Calculations with AM05 in SIESTA 5.4.2 serve to find the pressure that brings the lattice parameter a of Zr2TiVSi4 (Pmm2) to 3.625 Å, to within 0.003 Å. Calculations are available only at 0, 3, 6, 9 and 12 GPa, so the answer must be chosen from these settings.

At 12 GPa, the starting point, the result is 3.569 Å. It is known that pressure usually shortens the lattice parameters. The present value is too low, so the search moves to 6 GPa and obtains 3.595 Å. A linear estimate from the last two results puts the target at about -0.9 GPa, so the run is made at 0 GPa, the closest setting available, and gives 3.624 Å. The result is within the tolerance, which ends the search after three runs.